Finding the biaxial strain in the (001) plane that sets the density of SiGeO4 (P2_1)

Calculations with PBE in VASP 6.6.1 are used to locate the biaxial strain in the (001) plane at which the density of SiGeO4 (P2_1) equals 2.99 g/cm³ to within 0.01 g/cm³. Runs are available only at -1.5, -0.75, 0, +0.75 and +1.5 %.

A first calculation at 0 % yields 2.95 g/cm³. The current value is too low, and stretching a crystal usually lowers its density. This points to -1.5 % as the next setting. It gives 3.03 g/cm³.

A linear estimate from the last two runs puts the target near -0.75 %. The closest setting available is -0.75 %, and it yields 2.99 g/cm³. The result matches the target of 2.99 g/cm³ within the tolerance, so the search stops after three runs.

The table below lists all runs described above in the order in which they were made.

```json
[
  {"strain (%)": 0, "density (g/cm³)": 2.95},
  {"strain (%)": -1.5, "density (g/cm³)": 3.03},
  {"strain (%)": -0.75, "density (g/cm³)": 2.99}
]
```